For Al2GaInN4 (Cm), we search for the strain along [010] under uniaxial stress that brings the mean nearest-neighbour distance to 1.939 Å, within 0.001 Å. Each run uses SevenNet-l3i5 in SevenNet. Only the settings -2.4, -1.2, 0, +1.2 and +2.4 % are available for a run, and the search stays within them.

At 0 %, the first calculation yields 1.943 Å. So far the value is too high. We know that stretching a crystal usually moves its atoms apart. This points to -1.2 % as the next setting, and it yields 1.939 Å. The search ends here, since the result matches 1.939 Å within the tolerance.